**Tuning the minimum direct gap of InAlN2 (Pmn2_1) by pressure**

Calculations with LAK in VASP are used to determine the pressure at which InAlN2 (Pmn2_1) has a minimum direct gap of 1.77 eV, within 0.01 eV. For the relaxation of the structures, which was done first, PBE was used. Runs can be carried out at 0, 1.5, 3, 4.5 and 6 GPa, and at no other settings.

The search begins at 0 GPa, where the result is 1.69 eV. Because the opening run at the extreme end of the range already produced a value below the target, the search could move in one direction only. At 1.5 GPa the result was 1.73 eV. A straight line through the last two runs reaches the target at about 3.0 GPa. The nearest available setting is 3 GPa, which gives 1.77 eV. The target is reached at 3 GPa, which gives 1.77 eV. In total, three runs were made.